Screening of crystals that contain oxygen for a wanted elastic constant C11

The search concerns 12 crystals that contain oxygen, of which one with an elastic constant C11 of 344 GPa (within 7 GPa) is wanted. Each elastic constant C11 is calculated separately with PBEsol in the unnamed plane-wave code. Earlier calculations give the following values of the volume per atom for the candidates.

| candidate | volume per atom (Å³) |
|---|---|
| In2AgAuO4 (P-6m2) | 14.64 |
| SrTiO3 (I4/mcm) | 11.76 |
| Ba2TiRuO6 (P4/mmm) | 12.46 |
| Cd2GeSnO6 (R3) | 11.35 |
| Gd2O3 (P-4m2) | 15.89 |
| Li2NbVO6 (P4/m) | 10.33 |
| Gd2O3 (P-3m1) | 13.85 |
| BaSrTiNbO6 (F-43m) | 12.71 |
| Ba2InSbO6 (P4/mmm) | 14.33 |
| TiGeO3 (cubic perovskite) | 11.30 |
| Sr2LaRuO6 (R-3) | 14.51 |
| GeSnO2 (P4mm) | 15.35 |

It is known from earlier results for crystals that contain oxygen that the elastic constant C11 is mostly lower when the volume per atom is larger. The search is directed accordingly.

The first candidate is Ba2TiRuO6, for which an elastic constant C11 of 303 GPa is obtained. Too low a value is obtained, so the search moves to a smaller volume per atom. For Cd2GeSnO6, with 11.35 Å³, the result is 331 GPa. With a straight line through the last two results, the target is placed at a volume per atom of about 10.83 Å³. Of the candidates left, TiGeO3 is nearest, at 11.30 Å³, and the result is 344 GPa. This crystal is therefore the one sought, and the search is ended.